The density of Sb (R-3m) was to be brought to 6.736 g/cm³, within 0.006 g/cm³, by choice of the biaxial strain in the (0001) plane. The runs used PBEsol in VASP. The set of settings was fixed in advance at -1, -0.5, 0, +0.5 and +1 %, so runs could be made at these values only.

At 0 %, the first run gave 6.770 g/cm³. The result up to this point was too high, and stretching a crystal usually lowers its density. The search therefore went on with +0.5 %, which gave 6.737 g/cm³. The value lay within the tolerance, which ended the search.